### The biaxial strain in the (110) plane at which Sn (diamond) reaches a given volume per atom

Task: find the biaxial strain in the (110) plane at which Sn (diamond) has a volume per atom of 35.8 Å³, within 0.1 Å³. The runs use r2SCAN in VASP. The choice of setting is limited to 0, +0.75, +1.5 and +2.25 %.

The first run is at 0 %. It gives 35.4 Å³. The current value is too low. Physics tells us that stretching a crystal usually gives it more volume. This points to +0.75 %, which gives 35.8 Å³. This is within the tolerance. The search ends.